### Screening the elastic constant C33 of crystals of space group R3m

The search covers 12 crystals of space group R3m, looking for an elastic constant C33 of 437 GPa with a tolerance of 10 GPa. Each candidate is calculated separately with SevenNet-0+D3(BJ) in SevenNet.

Earlier calculations provide the volume per atom of all candidates, as summarized below.

| candidate | volume per atom (Å³) |
|---|---|
| Si6GeC7 | 10.52 |
| BiSbTe2S | 29.77 |
| Si6SnC7 | 11.07 |
| InSbTeSe2 | 27.30 |
| MnCdSe2 | 26.76 |
| Bi2Se3 | 28.40 |
| GaAlAs2 | 22.82 |
| Sc2Sb2Te5Se | 29.00 |
| MgCdS2 | 23.69 |
| MgCdSe2 | 27.26 |
| MgCdTe2 | 33.79 |
| GaIn4P5 | 24.41 |

Earlier results for crystals of space group R3m show that those with a larger volume per atom mostly have a lower elastic constant C33, and this guides the choice of candidates. Calculation starts with GaAlAs2, whose elastic constant C33 comes out at 119 GPa. Since the result falls short of the target, the next choice is Si6GeC7, whose volume per atom of 10.52 Å³ is smaller. It yields 435 GPa. This crystal is the one sought, which ends the search after two runs.